### Locating the biaxial strain in the (100) plane that yields a desired minimum direct gap for SnO2 (rutile)

This section locates the biaxial strain in the (100) plane at which the calculated minimum direct gap of SnO2 (rutile) equals 2.555 eV, within 0.040 eV. All runs use HSE06 in the unnamed plane-wave code. The accessible settings are restricted to -3, -1.5, 0, +1.5 and +3 %.

Starting from 0 %, the calculation gives 2.927 eV. The value is too high. To learn which way to move, a second run at -1.5 % is made, giving 3.120 eV. Drawing a straight line through the last two results points to about +2.9 %. The run at +3 %, closest to this, gives 2.555 eV. This value falls inside the tolerance, which concludes the search.